Target: a formation energy of -3.43 eV/atom, within 0.07 eV/atom. Candidates: 10 crystals of space group I4mm. Each is calculated in turn with r2SCAN+rVV10 in VASP.

The table lists the volume per atom of each candidate, taken from earlier calculations.

```
candidate      volume per atom (Å³)
SrLaAlO4                       12.6
SrPb3O4                        19.1
Ba2SrCaTi4O12                  12.2
BaLaAlO4                       13.4
HfWO5                          19.1
WSnO5                          18.5
SnPb3O4                        19.0
ZrWO5                          19.5
TiWO5                          17.3
Sr3PbO4                        17.0
```

Earlier results for crystals of space group I4mm suggest that a larger volume per atom usually comes with a higher formation energy. The search uses this.

The search starts with TiWO5, which gives -2.57 eV/atom. The last result is too high. A smaller volume per atom points to SrLaAlO4 (12.6 Å³), which gives -3.57 eV/atom. The last two results, joined by a straight line, reach the target at a volume per atom of about 13.3 Å³. Of those left, BaLaAlO4 (13.4 Å³) is closest. It gives -3.47 eV/atom. That matches -3.43 eV/atom within the tolerance. The search stops after three runs.